Here the question is which of 13 crystals of four elements gives a band gap of 5.3 eV. A deviation of 0.2 eV is allowed. The band gap is calculated candidate by candidate, using WC in GPAW. A separate method was used for the structures. They were relaxed with r2SCAN first.

The table lists the mean atomic mass of each candidate. These values are already known.

\begin{tabular}{lrr}
\hline
candidate & structure & mean atomic mass (u) \\
\hline
Sc3Al2InN6 & C2 & 32 \\
CsPH2O4 & P2\_1/m & 29 \\
BaTi2PbO6 & Amm2 & 54 \\
HfNb5C3N3 & Cm & 60 \\
NaHSeO4 & P2\_1/c & 24 \\
KYHf2O6 & Amm2 & 58 \\
WMoBiP3 & Cm & 97 \\
HfCo5NiGe6 & Cmm2 & 74 \\
Hf2AlInO6 & P4/mmm & 59 \\
Hf2SiSnO8 & I-4m2 & 53 \\
Ta5Ge3PbC3 & P3m1 & 114 \\
Si2GePbO8 & P3 & 39 \\
Sc2TaNbO8 & P2 & 41 \\
\hline
\end{tabular}

Earlier results cover crystals of four elements. In them, the band gap is mostly smaller where the mean atomic mass is higher. This helps decide which candidate to try. The search begins with Ta5Ge3PbC3. The band gap is 0.0 eV. The value is too low. The next crystal, Si2GePbO8, has a lower mean atomic mass: 39 u. It gives 2.0 eV. This lies below the target. A lower mean atomic mass should help. CsPH2O4 is taken next, with a mean atomic mass of 29 u. The result is 5.4 eV. That is close enough to 5.3 eV. So this crystal is the answer. It took three runs.